This search targets a band gap of 2.78 eV, within 0.10 eV, among 13 crystals that contain selenium. Each candidate is calculated separately with HSEsol in VASP 6.6.1. Prior relaxation of the structures used r2SCAN. The following table gives the known mean atomic mass of every candidate.

| candidate | structure | mean atomic mass (u) |
|---|---|---|
| HgPt2Se3 | P-3m1 | 138 |
| Mg3Te2Se | Imm2 | 68 |
| Ga2BiSe4 | P4/nnc | 95 |
| Sn5Te3Se2 | R-3m | 113 |
| CoCu2PbSe4 | I-42m | 89 |
| Zn5SeS4 | I-4m2 | 53 |
| Zn6Te2Se3S | P3m1 | 76 |
| TlCuSe2 | I-42d | 106 |
| BiSbSe3 | R3m | 114 |
| SrCaSn2Se6 | Imm2 | 84 |
| HfSiSe | P4/nmm | 95 |
| GeSnTeSe | R3m | 99 |
| ZnSe | zinc blende | 72 |

Among crystals that contain selenium, previous calculations indicate that those with a higher mean atomic mass tend to have a smaller band gap. The search uses this trend.

We start with GeSnTeSe, which gives 0.61 eV.

The value is too low. Next comes Zn5SeS4, with a lower mean atomic mass of 53 u, giving 2.94 eV.

This is too high, so a crystal with a higher mean atomic mass follows: Mg3Te2Se, with 68 u. It gives 2.85 eV.

This is the crystal sought, and the search ends after three runs.